**Determination of the biaxial strain in its plane that yields a prescribed effective electron mass in MoTeSe (single layer)**

At which biaxial strain in its plane does the effective electron mass of MoTeSe (single layer) come to 0.499 mₑ, within 0.005 mₑ? This is determined below with PBE in CP2K. The settings considered here are restricted to 0, +1.2, +2.4 and +3.6 %.

Starting at 0 %, the calculation gives 0.606 mₑ. Since the result at the outermost setting already exceeded the target, only settings on one side were left. The calculation was then repeated with +2.4 %, which gave 0.513 mₑ. Although the value moved toward the target, it did not reach it, and the search is continued at +3.6 %, which gives 0.500 mₑ. With this value, the target of 0.499 mₑ is met within the tolerance, so the search was ended after three runs.

The following table gathers every run reported here, in order of execution.

| strain (%) | electron mass (mₑ) |
|---|---|
| 0 | 0.606 |
| 2.4 | 0.513 |
| 3.6 | 0.500 |